# A search over pressure for a chosen lattice parameter a of Nb2C (CdI2 type)

Calculations with PBEsol in CP2K were used to determine at which pressure the lattice parameter a of Nb2C (CdI2 type) came to 3.0990 Å, within 0.0020 Å. The calculations were restricted to the settings 0, 3, 6 and 12 GPa, and no other values were accessible.

A first run was made at 0 GPa and gave 3.1233 Å. At this stage the result was too high. It is known that pressure usually shortens the lattice parameters, so the search moved to 6 GPa. There the value was 3.0984 Å. The search was therefore finished, having reached 3.0990 Å within the tolerance. By interpolation between the runs, the value of exactly 3.0990 Å would have been obtained at about 5.86 GPa.